# Search among crystals that contain caesium for a given band gap

The target was a band gap of 0.455 eV, within 0.090 eV, among 12 crystals that contain caesium. Each candidate was calculated separately with r2SCAN in VASP.

Earlier calculations had already given the formation energy of every candidate. These values were as follows.

```
candidate              formation energy (eV/atom)
Cs2Y2Hg2SeS5 (Amm2)                        -1.506
CsHgSe (Cmcm)                              -0.542
CsRb3Li2In2Cl12 (R3m)                      -1.924
CsSnICl2 (P4/mmm)                          -1.452
CsSnIBrCl (Pmmm)                           -1.409
Cs2AuPCl6 (P4/mmm)                         -1.192
CsRbK2Nb4O12 (I4/mmm)                      -2.716
CsVBr3 (P6_3/mmc)                          -1.752
CsInCl2 (Cmcm)                             -1.544
CsPbICl2 (P4/mmm)                          -1.589
Cs2GeSnBr6 (P4/mmm)                        -1.394
Cs2SnBr3Cl3 (R-3m)                         -1.674
```

Among crystals that contain caesium, a higher formation energy had mostly gone with a smaller band gap in earlier results, and the candidates were chosen accordingly. Calculation began with CsPbICl2, whose band gap came out at 1.895 eV. A result that high called for a higher formation energy. The next candidate, Cs2AuPCl6, with a formation energy of -1.192 eV/atom, gave 0.000 eV. The linear estimate from the last two results pointed to a formation energy of about -1.287 eV/atom, and Cs2GeSnBr6, whose formation energy was -1.394 eV/atom, came closest of the remaining crystals. It gave 0.241 eV. Following a straight line through the two latest results, the target lay at a formation energy of about -1.573 eV/atom. CsInCl2, at -1.544 eV/atom, was the nearest of those left and gave 1.743 eV. A linear estimate through the last two results suggested a formation energy near -1.415 eV/atom. The nearest remaining candidate, CsSnIBrCl at -1.409 eV/atom, yielded 0.493 eV. This crystal met the tolerance, and the search stopped after five runs.